We want to find the biaxial strain in the (0001) plane at which MgZnSe2 (R3m) has a volume per atom of 24.2 Å³, give or take 0.1 Å³. The runs use PET-MAD-S 1.6 in UPET 0.3.1. The choice is limited to -0.75, 0, +0.75 and +1.5 %. Runs at other settings are not possible.

A first run at 0 % yields 24.5 Å³. The result so far is too high, and stretching a crystal usually gives it more volume. On that basis the search continues with -0.75 %, which returns 24.2 Å³. With this result inside the tolerance, the search is complete. It took two runs in total.